# Identifying a crystal with the target mean nearest-neighbour distance among crystals of three elements

We search 12 crystals of three elements for a mean nearest-neighbour distance of 2.550 Å, within 0.040 Å, with one PBE+D3(BJ) calculation in Quantum ESPRESSO 7.5 per candidate. Known values of mean atomic mass for the candidates are given below.

| candidate | structure | mean atomic mass (u) |
|---|---|---|
| In2CuBi2 | I4mm | 142.2 |
| LiBiO2 | P4mm | 62.0 |
| LiAsO2 | P4mm | 28.5 |
| LaTeCl | P6_3mc | 100.7 |
| Ga2PN | P-6m2 | 46.1 |
| Ga2Te2Se | R-3m | 94.7 |
| Al2Te2Se | R-3m | 77.6 |
| CaZnCl4 | P2/m | 41.2 |
| Cd2Au2O5 | P-3m1 | 77.6 |
| CuSbSe2 | P4mm | 85.8 |
| LiSbO2 | P4mm | 40.2 |
| ZnGeN2 | R-3m | 41.5 |

Since earlier results for crystals of three elements show that a higher mean atomic mass mostly goes with a larger mean nearest-neighbour distance, the choice follows this trend. The first candidate, Cd2Au2O5, gives 2.257 Å. Since the result is too low, we turn to a higher mean atomic mass and take LaTeCl (100.7 u). It gives 3.005 Å. A straight line through the last two results puts the target at a mean atomic mass of about 86.6 u. Of those left, CuSbSe2 (85.8 u) comes nearest and gives 2.543 Å. The search therefore ends here, with this crystal as the one sought.